### Choice of a crystal with a prescribed minimum direct gap from crystals of space group Pmm2 that contain phosphorus

To find which of 10 crystals of space group Pmm2 that contain phosphorus has a minimum direct gap of 1.1 eV within 0.1 eV, I calculated the candidates one by one using VASP at the TASK level. The geometry of each crystal comes from a prior relaxation with r2SCAN.

Below, each candidate is listed with its mean atomic mass, which is already known.

```
candidate  mean atomic mass (u)
GaIn5BiP5                    84
Al3GaAsP3                    40
GaInAsP                      73
GaIn5AsP5                    73
Al3BAsP3                     32
Al3InAsP3                    45
AlGa3As3P                    61
GaIn5SbP5                    77
AlGa3Sb3P                    79
GaBAsP                       47
```

Among crystals of space group Pmm2 that contain phosphorus, a higher mean atomic mass has mostly gone with a smaller minimum direct gap in earlier results. This guided the choice of candidates.

A first calculation for AlGa3Sb3P gave 0.9 eV. To bring the value up, I chose GaInAsP, whose mean atomic mass is lower at 73 u. Its result was 1.3 eV. I estimated the required mean atomic mass at about 76 u with a straight line through the last two points. GaIn5SbP5, at 77 u, was the closest match left and gave 1.0 eV. That places the crystal within the tolerance, and the search among the candidates ended there.